Which of 9 crystals of three elements has a minimum direct gap of 5.6 eV, within 0.2 eV? We answer this by calculating the minimum direct gap with SCAN in VASP 6.6.1, one candidate after the other. We did not relax the structures with the same method: that step was done with r2SCAN.

We already have the mean atomic mass for all candidates, as listed here.

```
candidate  structure  mean atomic mass (u)
SiGeO4          Pmma                    27
Si2N2O        Cmc2_1                    20
SiGeO4          Pnc2                    27
Ca2SnO4         Pbam                    38
AlInO3          R-3c                    38
GaInO3          R-3c                    47
Zn2CdO3         P3m1                    49
ZrTiSe4        P-4m2                    76
Cd3SeS2           Cm                    80
```

In earlier results for crystals of three elements, the minimum direct gap has mostly been smaller where the mean atomic mass is higher, so the mean atomic mass serves as a guide for picking candidates.

For the first candidate, GaInO3, the calculation gives 2.1 eV.

Since the value is too low, we pick Si2N2O, whose mean atomic mass is lower at 20 u. The calculation gives 5.6 eV.

Its result is within the tolerance, so the search stops here with this crystal as the answer.